Tuning the transverse strain of AlInTe2 (R-3m) by adjusting the strain along [11-20] under uniaxial stress

For AlInTe2 (R-3m), the aim is a transverse strain of -0.83 % within 0.08 %. The strain along [11-20] under uniaxial stress is varied, and each setting is calculated with PET-MAD-S 1.6 in UPET. The available settings for this search are -2.4, -1.2, +1.2 and +2.4 %, so the answer has to be taken from these alone.

The initial setting is +1.2 %, and it gives -0.39 %. Because a crystal that is stretched in one direction usually shrinks across it, a result that is too high tells us which side of the range to try next. We therefore choose +2.4 % and obtain -0.80 %. The search is therefore complete after two runs.